We sought the strain along [001] under uniaxial stress at which the mean nearest-neighbour distance of Si2GeP4 (P2_1/m) reaches 2.2866 Å, within 0.0006 Å, using PBE calculations in GPAW. Runs are available at 0, +1.5, +3 and +4.5 % and at no other settings.

The first run, at +4.5 %, gives 2.2908 Å. Because stretching a crystal usually moves its atoms apart, a result that is too high points towards +3 %. The calculation at that setting gives 2.2863 Å.

As this falls within the tolerance, the search stops, having taken two runs in total. An interpolation of the results places the exact target of 2.2866 Å at about +3.10 %.